**Crystals that contain thorium with a desired Debye temperature**

PBEsol calculations in the unnamed plane-wave code, one candidate at a time, are used to find which of 12 crystals that contain thorium reaches a Debye temperature of 210.31 K within 8.00 K.

Earlier calculations give the mean nearest-neighbour distance of each candidate:

| candidate | structure | mean nearest-neighbour distance (Å) |
|---|---|---|
| ThAl8Fe4 | I4/mmm | 2.5870 |
| ThCo2H2 | P6/mmm | 1.9306 |
| ThSc | P4/mmm | 3.3508 |
| ThSn2O6 | P-31m | 2.1037 |
| ThInTe | P4/nmm | 3.1218 |
| ThAs2 | P4/nmm | 2.9304 |
| ThN | rock salt | 2.5623 |
| ThHf2O6 | P-31m | 2.1095 |
| Th3Al2 | P4/mbm | 3.0017 |
| ThNaCuS3 | Cmcm | 2.4924 |
| ThAsTe | P4/nmm | 3.0777 |
| ThLuAl6 | P-6m2 | 2.8275 |

Among crystals that contain thorium, a larger mean nearest-neighbour distance has mostly gone with a lower Debye temperature in earlier results, and this guides the search.

First, ThN is calculated: 354.33 K. Since the value lies above the target, we turn to ThInTe, whose mean nearest-neighbour distance is larger at 3.1218 Å. It gives 214.19 K. This crystal fulfils the requirement, and the search is complete after two runs.